### Search over biaxial strain in the (010) plane for a target volume per atom in Li5AgCl6 (C2/m)

Using VASP with LDA, we look for the biaxial strain in the (010) plane at which the volume per atom of Li5AgCl6 (C2/m) comes to 16.60 Å³, to within 0.04 Å³. Sampling is restricted to -2, -1, 0, +1 and +2 %, with nothing in between.

A first calculation at 0 % returns 16.19 Å³.
Next is +1 %, chosen because stretching a crystal usually gives it more volume and the value so far is too low. It gives 16.39 Å³.
A straight line through the last two runs reaches the target at about +2.1 %. The nearest available setting, +2 %, gives 16.59 Å³.
This falls within the tolerance, so the search for 16.60 Å³ ends with three runs.